There are 10 crystals that contain hydrogen to choose from. We want one whose volume per atom is 8.5 Å³, within 0.5 Å³, and we calculate one candidate at a time with PBEsol in Quantum ESPRESSO.

We start from what is known. The following table lists the mean atomic mass of each candidate.

| candidate | structure | mean atomic mass (u) |
|---|---|---|
| Li2HSeCl | Imma | 25.86 |
| RbLiH2O2 | Pm | 21.07 |
| Cs2AlAgH6 | Fm-3m | 40.67 |
| VAlHN2 | P-6m2 | 21.39 |
| BaCaFeH6 | F-43m | 26.59 |
| ZnCdH2F2 | Cmmm | 36.30 |
| BeH2 | rutile | 3.68 |
| Rb4HCl3 | I4/mmm | 56.15 |
| Mg3H2Cl4 | I4/mmm | 24.08 |
| Mg2AgH3O | P4/mmm | 25.07 |

Among crystals that contain hydrogen, a higher mean atomic mass has mostly gone with a larger volume per atom in earlier results. This helps us decide which candidate to try.

The search opens with BaCaFeH6, whose volume per atom turns out to be 11.3 Å³. We are above the target, so the next crystal should have a lower mean atomic mass. VAlHN2 fits, with 21.39 u, and gives 8.8 Å³. This crystal meets the target of 8.5 Å³. The search took two runs.